## Search among crystals that contain gallium for a specified value of the maximum zone-centre phonon frequency without LO shift

A maximum zone-centre phonon frequency without LO shift of 225.42 cm⁻¹, within 10.00 cm⁻¹, is sought among 12 crystals that contain gallium. For this purpose, the candidates are calculated individually with VASP at the SG4 level. The following table lists the bulk modulus of the candidates as determined in earlier calculations.

| candidate | structure | bulk modulus (GPa) |
|---|---|---|
| Ga2In5As7 | R3m | 59 |
| Al4GaSb2As3 | I-4m2 | 65 |
| Al4GaAs3P2 | I-4m2 | 78 |
| Ga2In5Sb7 | R3m | 45 |
| Sc2GaAg | P4/mmm | 89 |
| GaHgSbTe | R3m | 46 |
| Al4GaAs3N2 | I-4m2 | 105 |
| Ga3CuP2Te2 | P-4m2 | 70 |
| Sc2AlGa | P4/mmm | 81 |
| Ga3CuP2Se2 | P-4m2 | 78 |
| GaHgSbSe | R3m | 51 |
| Ga2In5N7 | R3m | 144 |

In earlier results for crystals that contain gallium, the bulk modulus and the maximum zone-centre phonon frequency without LO shift mostly increase together. This relation, limited to crystals that contain gallium, served as a guide in the search. A first calculation is performed for Al4GaAs3N2 and yields a maximum zone-centre phonon frequency without LO shift of 512.82 cm⁻¹. With the result above the target, GaHgSbTe is selected next for its lower bulk modulus of 46 GPa. This yields 209.05 cm⁻¹. A straight line through the last two results places the target at a bulk modulus of about 49 GPa. Of the remaining candidates, GaHgSbSe (51 GPa) comes closest and gives 229.26 cm⁻¹. This is within the tolerance of the target, 225.42 cm⁻¹, and this crystal is therefore identified as the one sought. The search ended after three runs.